# Finding the thickness of a film with (11-20) faces that gives GaBN2 (P3m1) a target minimum direct gap

We run GPAW with LDA at several values of the thickness of a film with (11-20) faces until the minimum direct gap of GaBN2 (P3m1) lies within 0.03 eV of 1.91 eV. The crystal structures stem from an earlier relaxation with r2SCAN. We restrict the calculations to the settings 4.3, 5.7, 7.2 and 8.6 Å, since the setup admits no others.

Starting at 8.6 Å, we find 2.16 eV.

An extreme setting opens the search, and its result exceeds the target. The remaining candidates therefore all lie on one side. The protocol now runs 5.7 Å and records 1.90 eV.

The value falls within the tolerance. We stop the search.